The question here is at which shear strain between [001] and [100] the mean nearest-neighbour distance of MnFe2Pd3 (P4/mmm) reaches 2.647 Å, within 0.002 Å. I answered it with PET-OMat-S calculations in UPET. Results can be computed for 0, +1.5, +3 and +4.5 %, but not for any other setting.

The search begins at 0 %. Here the result is 2.687 Å. A value above the target at the end of the range leaves only one direction open. The run with +1.5 % comes next and gives 2.674 Å.

I drew a straight line through the last two results. It meets the target at about +4.6 %. The nearest setting is +4.5 %, which gives 2.647 Å. This is within the tolerance. The search is complete.